The task is to find, among 13 crystals that contain calcium, one with a band gap of 2.929 eV, to within 0.100 eV. Each candidate needs its own vdW-DF3-opt2 calculation in Quantum ESPRESSO.

Earlier calculations give the mean nearest-neighbour distance for every candidate. We collect these values in the following table.

```
candidate   structure  mean nearest-neighbour distance (Å)
BaCaLi2Sb2      P-3m1                                2.989
Ca2Ti2O5       P4/mmm                                2.092
Ba2Sr2CaO5         Cm                                2.499
BaCaLi2Bi2      P-3m1                                3.047
BaSr3CaO5          Cm                                2.471
CaSn3Se4        Pm-3m                                2.994
CaMoO4         I4_1/a                                1.895
Ba3SrCaO5          Cm                                2.526
CaSe        rock salt                                2.939
BaCaLi2As2      P-3m1                                2.811
Sr4CaO5          I4/m                                2.488
Ba4CaO5          I4/m                                2.567
Ca2AuBrO2        R-3m                                2.275
```

We pick candidates with a simple rule that holds for crystals that contain calcium: a larger mean nearest-neighbour distance usually comes with a smaller band gap.

You start with Ba4CaO5, which gives 2.143 eV. Too low, so you choose BaSr3CaO5, whose mean nearest-neighbour distance is smaller at 2.471 Å. The calculation gives 2.603 eV. The value is too low. Next is Ca2AuBrO2, whose mean nearest-neighbour distance of 2.275 Å is smaller, and the result is 2.867 eV. That matches the target of 2.929 eV, and the search ends after three runs.